Target: a density of 4.563 g/cm³ ± 0.008 g/cm³ for LiAg3Cl4 (C2/m). Setting varied: biaxial strain in the (001) plane. Method: PBE, run in GPAW 26.7.0. The accessible settings are limited to -1.5, 0, +1.5 and +3 %.

A first run at 0 % yields 4.671 g/cm³.

+3 % is chosen next, because the value is too high and stretching a crystal usually lowers its density. It gives 4.566 g/cm³. That is within the tolerance. The search stops here, after two runs.